# Reaching a target effective hole mass in Y2Sc2InN5 (R3m) by varying the biaxial strain in the (0001) plane

The aim is to find the biaxial strain in the (0001) plane at which the effective hole mass of Y2Sc2InN5 (R3m) reaches 0.600 mₑ, within 0.003 mₑ. Calculations with PBEsol in VASP 6.6.1 are used to answer this. Only the settings 0, +0.5, +1 and +1.5 % were available for the runs.

We start at 0 %, where the calculation yields 0.412 mₑ. The opening run sat at one end of the available settings, and the value it produced was too low. The remaining candidates all lie on one side, so +1 % comes next. Its result is 0.608 mₑ.

Since the results at 0 % and +1 % bracket the target, +0.5 % is tried next and yields 0.601 mₑ. This meets the target of 0.600 mₑ within the tolerance, so the search stops after three runs. An interpolation between the calculated points places the exact value of 0.600 mₑ at about +0.497 %.

All runs are collected in the following table in the order in which they were carried out.

```
strain (%),hole mass (mₑ)
0,0.412
1,0.608
0.5,0.601
```